This section determines the biaxial strain in the (100) plane for which Cu2HgGeS4 (I-42m) attains an in-plane stress of −0.720 GPa, to within 0.100 GPa, using PET-OMat-S calculations in UPET. Only the settings -2, -1, +1 and +2 % are available for the runs.

Starting at +2 %, the calculation returns 1.392 GPa. More stretching needs more tensile stress, as is known from physics. With the current value too high, this fixes the side on which the next setting lies, and +1 % was therefore run. Its result was 0.717 GPa. A straight line through the last two results reaches the target at about −1.1 %. The nearest available setting is −1 %, which gives −0.688 GPa. This is close enough to the target to end the search, which took three runs in total.